## Tuning the effective electron mass of AlSb (zinc blende) by biaxial strain in the (111) plane

Calculations with PBEsol in FLEUR MaX-R8.1 were used to determine at which biaxial strain in the (111) plane the effective electron mass of AlSb (zinc blende) came to 0.162 mₑ, within 0.001 mₑ. The calculations were restricted to the settings 0, +1, +2 and +3 %, and no other values were accessible.

At 0 %, the first run gave 0.318 mₑ.

Since the first run was at the limit of the range and gave too high a value, every remaining candidate lay on one side of it. The following run used +1 % and returned 0.163 mₑ. That value was close enough to 0.162 mₑ, and no further runs were made. In total the search took two runs.